The lattice parameter a of Al3InC3 (P-6m2) as a function of share of C replaced by N

The aim was to find the share of C replaced by N at which Al3InC3 (P-6m2) has a lattice parameter a of 3.348 Å, to within 0.002 Å, using LDA calculations in VASP. The available runs are restricted to 0, 4.76, 8.33 and 16.67 %, and intermediate settings were not computed.

A first calculation at 0 % yields 3.380 Å. With the first run at an extreme setting giving too high a value, there was only one way to go, and 4.76 % was run next, giving 3.369 Å.

A linear estimate from the last two runs points to about 13.8 %. We used 16.67 %, as near to this as possible, and found 3.348 Å. With this the target of 3.348 Å is met within the tolerance, and the search is complete.